Exercise: at which biaxial strain in the (11-20) plane does the density of Ba2Ag2BiP (P-6m2) reach 6.93 g/cm³, within 0.01 g/cm³? We answer this with calculations using PET-MAD-S 1.6 in UPET. Only the following settings can be computed: -1.5, -0.75, 0, +0.75 and +1.5 %.

At 0 %, the first calculation gives 6.79 g/cm³.

The value so far is too low. We know that stretching a crystal usually lowers its density. So the next setting is -1.5 %, on the side this points to. It gives 6.93 g/cm³. Done. The setting -1.5 % gives 6.93 g/cm³, which meets the target of 6.93 g/cm³.